# Shear modulus across crystals of space group Pm that contain carbon: a targeted search

Target: a shear modulus of 31 GPa ± 5 GPa. Candidates: 14 crystals of space group Pm that contain carbon. Method: PET-OMAD-S, UPET, one candidate per run.

For each candidate, the volume per atom is already available from previous calculations, as follows.

```
candidate,volume per atom (Å³)
Zr3Si5Ge4C4,14.8
TaNb2CN2,11.5
TaNbW2C2N2,10.5
Hf3Si5Ge4C4,14.6
Si3Sn4C,21.4
ZrHfCN,12.0
Si3Ge2SnC2,15.7
SiSnPbC,22.2
Si9GeC2,16.2
Hf6CN3,13.8
Si7C,17.2
Si8GeC7,11.4
ZrSi7C8,11.0
ZrHf3CN3,11.7
```

Earlier results for crystals of space group Pm that contain carbon show that those with a larger volume per atom mostly have a lower shear modulus. This guides the choice of candidates.

1. The calculation of Hf3Si5Ge4C4, as first candidate, yields 49 GPa.
2. This is too high, so a crystal with a larger volume per atom is taken next: Si3Ge2SnC2, with 15.7 Å³. It gives 55 GPa.
3. Si3Ge2SnC2 does not follow the working rule: its result lies further from the target. The volume per atom cannot be the whole story, so the search proceeds. Since the value lies above the target, Si7C is chosen for its larger volume per atom of 17.2 Å³. Its result is 59 GPa.
4. For Si7C the value moved in the wrong direction. The volume per atom is thus not the only factor, and further candidates are calculated. Since the value lies above the target, Si3Sn4C is chosen for its larger volume per atom of 21.4 Å³. Its result is 29 GPa.

The crystal sought has thus been found, and the search is complete.